Which of 10 films with (11-20) faces has a surface energy of 0.966 J/m², within 0.030 J/m²? To answer this, we calculate the surface energy of one candidate after another with PBEsol in CP2K. The mean nearest-neighbour distance of each candidate is known from earlier calculations and is listed in the following table.

\begin{tabular}{lrrr}
\hline
candidate & crystal structure & film & mean nearest-neighbour distance (Å) \\
\hline
NbN(11-20) & WC type & 7.4 Å & 2.1433 \\
Al2GaIn2P5(11-20) & R3m & 4.0 Å & 2.3489 \\
GeSnTeSe(11-20) & R3m & 6.3 Å & 2.6705 \\
Tl3IBr2(11-20) & P-6m2 & 6.8 Å & 3.1622 \\
GeTe(11-20) & R3m & 10.4 Å & 2.7588 \\
CdO(11-20) & wurtzite & 7.3 Å & 2.1448 \\
AlAs(11-20) & wurtzite & 10.1 Å & 2.4558 \\
PtTeSe(11-20) & P3m1 & 9.8 Å & 2.5118 \\
LaYS3(11-20) & P3m1 & 6.7 Å & 2.6506 \\
NiAs(11-20) & NiAs type & 7.3 Å & 2.3438 \\
\hline
\end{tabular}

The choice is guided by a tendency seen in earlier results for films with (11-20) faces: a larger mean nearest-neighbour distance mostly goes with a lower surface energy.

The first candidate is LaYS3(11-20). Its surface energy comes out as 0.795 J/m². Too low a value calls for a smaller mean nearest-neighbour distance. The next candidate is PtTeSe(11-20), at 2.5118 Å, and it yields 0.969 J/m². The value is within the tolerance of the target, and this crystal is the one sought.